### Finding a crystal with a chosen elastic constant C11 among crystals that contain potassium

This section searches 12 crystals that contain potassium for one with an elastic constant C11 of 301.9 GPa. A deviation of 10.0 GPa is allowed. Each candidate is calculated separately with MACE-MPA-0 in MACE 0.3.16. Earlier calculations provide the formation energy of all candidates. These values are listed below.

```
candidate                 formation energy (eV/atom)
KLi2CuO2 (I4mm)                               -1.399
KHf2TiO6 (Fm-3m)                              -2.716
KScNb2O6 (P4/mmm)                             -2.536
CsKNb2O6 (P4/mmm)                             -2.458
KAgO (R3m)                                    -0.558
KBaNbSnO6 (F-43m)                             -2.469
KLaHf2Se6 (P4/mmm)                            -1.370
KFe2BiAs (I4mm)                               -0.067
KNbO3 (cubic perovskite)                      -2.590
KHf2AlO6 (Fm-3m)                              -2.529
K2NbRuO6 (Fm-3m)                              -1.961
KMg9Co2 (P6/mmm)                               0.114
```

Earlier results for crystals that contain potassium show a trend. Those with a higher formation energy mostly have a lower elastic constant C11. We use this to guide the choice.

First, KScNb2O6 is calculated. The result is 327.9 GPa. This result is too high. So the next candidate should have a higher formation energy. I chose CsKNb2O6, with a formation energy of -2.458 eV/atom. It gives 291.2 GPa. The result falls short of the target. The next crystal needs a lower formation energy. KHf2AlO6 fits this with -2.529 eV/atom. Its result is 305.6 GPa. The target of 301.9 GPa is met within the tolerance. The search over crystals took three runs.